The aim is to find the pressure at which the lattice parameter c of Na2HgO2 (I4/mmm) reaches 13.254 Å, within 0.010 Å. This is determined by calculations with PBEsol in VASP 6.6.1. Calculations are available only at 0, 2.5, 5 and 7.5 GPa.

At 0 GPa, the first calculation yielded 13.353 Å. It is known that pressure usually shortens the lattice parameters. Because the current value is too high, 5 GPa was chosen next, and it yielded 13.166 Å.

From a straight line through the last two points, the target is expected at approximately 2.6 GPa, so the nearest available setting, 2.5 GPa, was used next, giving 13.253 Å. This is within the tolerance of the target, and the search was ended after three runs.